# Which biaxial strain in the (0001) plane gives SrCeO3 (P3m1) the wanted minimum direct gap

The aim is the biaxial strain in the (0001) plane at which the minimum direct gap of SrCeO3 (P3m1) comes to 1.843 eV, within 0.006 eV. The runs use PBE+D3 in GPAW 26.7.0. The accessible settings are limited to 0, +0.8, +1.6 and +2.4 %.

At 0 %, the first run yields 1.924 eV. Starting from an end of the range gave a value that was too high. All remaining settings lie on one side, and +1.6 % is next. The result is 1.846 eV. That result meets the target of 1.843 eV within the tolerance. The search stops after two runs.